Which biaxial strain in the (11-20) plane brings the density of Al2PN (R3m) to 2.777 g/cm³, within 0.005 g/cm³, was established by successive PET-OMat-S+D3(BJ) calculations with UPET. Only the settings -1, 0, +1 and +2 % can be examined, as the runs are restricted to these values.

At +1 %, the initial run yields 2.741 g/cm³. Because stretching a crystal usually lowers its density, a result that is too low points to the side of the range where 0 % lies, and the run at that setting gave 2.780 g/cm³. This is close enough to the target of 2.777 g/cm³, and the search ended after two runs. By interpolation, the value would equal 2.777 g/cm³ precisely at approximately +0.08 %.